# HfS2 (CdI2 type): maximum zone-centre vibration frequency as a function of share of Hf replaced by Zr

This entry seeks the share of Hf replaced by Zr at which HfS2 (CdI2 type) has a maximum zone-centre vibration frequency of 328.3 cm⁻¹. A deviation of 0.4 cm⁻¹ is accepted. The runs use rev-vdW-DF2 in VASP 6.6.1. Runs are available only at the following settings: 0, 33.3, 66.7 and 100 %.

At 33.3 % the result is 324.2 cm⁻¹.

This is too low. One run does not show which way to go. A second run at 0 % gives 328.2 cm⁻¹.

This lies within the tolerance, and the search ends.